Films that contain magnesium selected by their band gap

Among 10 films that contain magnesium, we search for one whose band gap equals 1.6 eV to within 0.1 eV. Each candidate is calculated in turn with PBE in VASP. As a starting point, the following table gives the mean nearest-neighbour distance of each candidate, taken from earlier calculations.

```
candidate         crystal structure                     film  mean nearest-neighbour distance (Å)
MgNiO2(001)                       –   8 Å, Mg at the surface                                 2.09
Li3Mg2(100)                    C2/m                   14.4 Å                                 2.92
Mg2Zn3O5(100)                  C2/m                    3.4 Å                                 2.00
Mg2ZnO3(010)                   Immm                    8.5 Å                                 2.12
MgHg2Te2Se(100)               I-4m2                    4.6 Å                                 2.71
Mg4ZnPd(100)                   C2/m                   15.1 Å                                 2.77
MgZn2SeS2(11-20)               P3m1                    5.9 Å                                 2.35
MgSiN2(11-20)                   R3m                    6.2 Å                                 1.77
MgHg2(110)                   I4/mmm                   13.8 Å                                 2.98
Mg2Cd3Pd3(111)                    –  10 Å, Pd at the surface                                 2.74
```

The choice of candidates is guided by earlier results for films that contain magnesium, in which a larger mean nearest-neighbour distance usually came with a smaller band gap.

1. The first candidate is Mg4ZnPd(100), and its band gap comes out as 0.0 eV.
2. Being below the target, this result leads us to MgNiO2(001), which has a smaller mean nearest-neighbour distance of 2.09 Å. The calculation returns 0.0 eV.
3. As the value is too low, the next candidate should have a smaller mean nearest-neighbour distance. For MgSiN2(11-20), with 1.77 Å, the calculation gives 1.6 eV.

This crystal is therefore the one being looked for, and the search stops.